The question is at which share of S replaced by Te the volume per atom of ZnHgSeS (P3m1) reaches 28.34 Å³, within 0.20 Å³. Calculations with PBE in the unnamed plane-wave code answer it. Runs are available only at 0, 33.3, 66.7 and 100 %.

A first run is made at 33.3 %. The result is 26.63 Å³.

The value is too low. The direction is not yet known. A second run at 0 % gives 25.15 Å³.

A straight line through the last two runs reaches the target at about 72 %. The nearest setting available is 66.7 %. It gives 28.25 Å³.

This is within the tolerance. The search ends here.